It was to be found at which biaxial strain in the (001) plane the volume per atom of VGa (Cmcm) comes to 13.681 Å³, within 0.020 Å³. For this, calculations were run with HSE06 in the unnamed code. The answer has to be looked for among -1.5, -0.75, 0, +0.75 and +1.5 %, since runs are possible at these settings only.

The search was started at +1.5 %, where 14.120 Å³ was obtained. Because the result so far was too high and stretching a crystal usually gives it more volume, 0 % was chosen next. It gave 13.894 Å³.

By a linear estimate through the last two runs, about -1.41 % would be needed. At -1.5 %, the nearest setting available, 13.669 Å³ was obtained. This agrees with the target of 13.681 Å³ within the tolerance. In total, three runs were made.